Selecting among crystals that contain tin by shear modulus

Using SevenNet-l3i5 in SevenNet 0.13.0, we calculate the shear modulus of 9 crystals that contain tin one by one until a value of 89.6 GPa, within 1.0 GPa, is found. The mean nearest-neighbour distance of each candidate is known from earlier calculations and is listed below.

```
candidate           mean nearest-neighbour distance (Å)
ZrHf2SnS8 (R3m)                                    2.62
SiSn (Pmma)                                        2.51
Y6SnPb (P4/mmm)                                    3.40
Cu2HgSnTe4 (Ama2)                                  2.67
CaZrCu2Sn2 (R3m)                                   2.70
MgNi2Sn (Heusler)                                  2.67
BaSrTiSnO6 (F-43m)                                 2.17
CdSnAs2 (R-3m)                                     2.86
GaFe6Sn (P-6m2)                                    2.53
```

Earlier results for crystals that contain tin show that those with a larger mean nearest-neighbour distance mostly have a lower shear modulus. This guides the choice of candidates. We start with CaZrCu2Sn2, which gives 29.6 GPa. This is below the target, so a crystal with a smaller mean nearest-neighbour distance is next: BaSrTiSnO6, with 2.17 Å. It gives 89.8 GPa. This crystal meets the target, and no further candidates are examined.